Among 12 crystals of space group I-4m2 that contain nitrogen, one is wanted with a formation energy of -0.2659 eV/atom, give or take 0.0300 eV/atom. The formation energy comes from PBEsol calculations in VASP 6.6.1, run for one candidate at a time.

For each candidate, the volume per atom is known from earlier calculations:

```
candidate,volume per atom (Å³)
AlGa4N5,11.2
Al2Ga5InN8,11.6
SnSeSN2,15.4
B7As2N5,7.8
B7P2N5,7.3
B7Sb2N5,9.2
Ga5AsP2N2,16.7
YAl2In2N5,13.7
Zn4SbBr2N,19.1
Ga3AsN2,14.6
Hf2TiTaN4,10.7
AlIn2N3,13.6
```

As a guide, earlier results show that crystals of space group I-4m2 that contain nitrogen with a larger volume per atom mostly have a higher formation energy.

A first calculation for Al2Ga5InN8 yields a formation energy of -0.7309 eV/atom. That is below the target. Next comes Ga3AsN2, with a larger volume per atom of 14.6 Å³, and it gives -0.2504 eV/atom. That matches -0.2659 eV/atom within the tolerance, so this crystal is the one sought, found after two runs.